The density of states near the Fermi level across films that contain scandium and the search for a target value

Among 12 films that contain scandium, we look for a density of states near the Fermi level of 0.751 states/eV per atom, within 0.020 states/eV per atom, and run PBEsol in GPAW on one candidate at a time. Each candidate already has a calculated mean nearest-neighbour distance, shown in the table.

| candidate | crystal structure | film | mean nearest-neighbour distance (Å) |
|---|---|---|---|
| ScTe(10-10) | NiAs type | 14.0 Å | 2.863 |
| Sc2Al(10-10) | P6_3/mmc | 8.4 Å | 2.833 |
| ScP(110) | rock salt | 9.3 Å | 2.584 |
| ScGe(001) | Cmcm | 11.2 Å | 2.649 |
| ScCu(010) | Cmcm | 19.8 Å | 2.646 |
| ScVGe4(110) | F222 | 6.5 Å | 2.544 |
| ScBC(11-20) | – | 7 Å, Sc at the surface | 1.886 |
| LiSc2Pt(110) | Heusler | 4.6 Å | 2.681 |
| ScAuGe(10-10) | P6_3mc | 11.2 Å | 2.657 |
| ScIn2Se3(001) | – | 8 Å, In at the surface | 2.731 |
| ScRu(110) | CsCl type | 13.4 Å | 2.711 |
| Sc2ZnPt(110) | Heusler | 6.9 Å | 2.755 |

Among films that contain scandium, a larger mean nearest-neighbour distance mostly goes with a higher density of states near the Fermi level, according to earlier results. The search uses this to pick the next candidate. Our first calculation, on ScP(110), returns 0.334 states/eV per atom. The value falls short, so we move to ScTe(10-10), with a larger mean nearest-neighbour distance of 2.863 Å. It returns 0.746 states/eV per atom. It is the crystal the search is after, so no further candidate is checked.